# Determination of the pressure at which CuSe (P6_3/mmc) attains a prescribed lattice parameter a

The pressure at which the lattice parameter a of CuSe (P6_3/mmc) reaches 3.839 Å, within 0.006 Å, is determined from calculations with PET-OMAD-S in UPET 0.3.1. The settings accessible to the calculations are restricted to 0, 2.5, 5 and 10 GPa.

The first calculation, at 0 GPa, gives 3.953 Å. It is known that pressure usually shortens the lattice parameters. With the value so far too high, 2.5 GPa was therefore calculated next, giving 3.919 Å. The straight line through the two latest values crosses the target at roughly 8.4 GPa. Accordingly, 10 GPa is chosen as the nearest available setting, and 3.840 Å is obtained. The result therefore agrees with the target of 3.839 Å within the tolerance, so no further runs were made. In total, three runs were required.

In the following table, every run described above is reported in the order of execution.

```
pressure (GPa)  a (Å)
0               3.953
2.5             3.919
10              3.840
```